Using SevenNet 0.13.0 with SevenNet-l3i5, we search for the pressure at which LaTiSO2 (P4/mmm) has a lattice parameter c of 4.634 Å, to within 0.010 Å. Runs can be done at 0, 4, 8 and 12 GPa, but not at any setting in between or beyond.

The search begins at 0 GPa, with a result of 4.741 Å. The current result is too high. Given that pressure usually shortens the lattice parameters, the setting 4 GPa is the sensible next step, and it yields 4.630 Å.

That meets the target of 4.634 Å. The search is complete after two runs. For exactly 4.634 Å, interpolation between the runs gives a setting of about 3.86 GPa.